For W2Mo2Te3S5 (Cm), the task is to tune the biaxial strain in the (010) plane until the volume per atom is 21.390 Å³ to within 0.050 Å³. The calculations were done with PBE+D3(BJ) in VASP 6.6.1. Only -1.5, -0.75, 0, +0.75 and +1.5 % are available as settings for the runs, so intermediate values can't be checked directly.

Starting at −0.75 %, the result is 20.532 Å³. The value so far is too low. Since stretching a crystal usually gives it more volume, the next setting to try is 0 %, which gave 20.803 Å³. A straight line through the last two runs hits the target at about +1.62 %. The nearest setting available is +1.5 %, which gives 21.359 Å³. This one is inside the tolerance, which ends the search.

Below is the full list of runs, in the same order as they were carried out.

\begin{tabular}{lr}
\hline
strain (\%) & volume per atom (Å³) \\
\hline
-0.75 & 20.532 \\
0 & 20.803 \\
1.5 & 21.359 \\
\hline
\end{tabular}